Searching crystals that contain aluminium for a given effective hole mass

The effective hole mass is to be 0.28 mₑ, within 0.02 mₑ, for one of 12 crystals that contain aluminium. Candidates are calculated singly with PBEsol+D3, using GPAW.

The candidates and their minimum direct gaps, as found in earlier calculations, are given in the table.

```
candidate          minimum direct gap (eV)
Ga3AlN4 (P3m1)                         2.2
AlGaAsP (R3m)                          1.2
Al2PBr (R3m)                           0.8
Al2CdS4 (spinel)                       2.5
Al5GaN6 (P3m1)                         3.4
AlIn2Sb2P (I-4m2)                      0.3
Al3AsP2 (P3m1)                         2.4
Al2HgS4 (spinel)                       1.5
Al3SbAs2 (P3m1)                        0.8
Ga3AlAs4 (P3m1)                        0.7
AlGaSbAs (R3m)                         0.5
AlGa2As2P (Imm2)                       1.3
```

In earlier results for crystals that contain aluminium, the minimum direct gap and effective hole mass mostly rise together, a larger minimum direct gap going with a larger effective hole mass. This shapes the choice.

First, Ga3AlN4: 0.53 mₑ.

Too high, so AlGaAsP is tried next, with its smaller minimum direct gap of 1.2 eV. Result: 0.23 mₑ.

A straight line through the last two results puts the target at a minimum direct gap of about 1.4 eV. Of those left, AlGa2As2P is nearest (1.3 eV) and gives 0.18 mₑ.

Against expectation, AlGa2As2P moved away from the target. The minimum direct gap is therefore not decisive on its own. The search continues. Since the value falls short of the target, we choose a larger minimum direct gap: Al2HgS4 (1.5 eV), which gives 0.29 mₑ.

That matches the target within the tolerance, and the search is complete after four runs.